Calculations with PET-OMAD-S, done in UPET, are used to find the biaxial strain in the (10-10) plane at which the strain normal to the plane of Ta6CN2 (P312) comes to 0.681 %, within a tolerance of 0.100 %. For reference, the available settings are -1.6, -0.8, +0.8 and +1.6 %, and no others.

Starting at +1.6 %, the calculation gives -1.310 %. It is known that a crystal that is stretched in a plane usually gets thinner across it. With the current value too low, the next setting to try is +0.8 %, which yields -0.661 %.

From the last two runs, a linear estimate gives roughly -0.85 %. The next run is at -0.8 %, the nearest available setting, with a result of 0.673 %. This lies within the tolerance, so the search ends after three runs.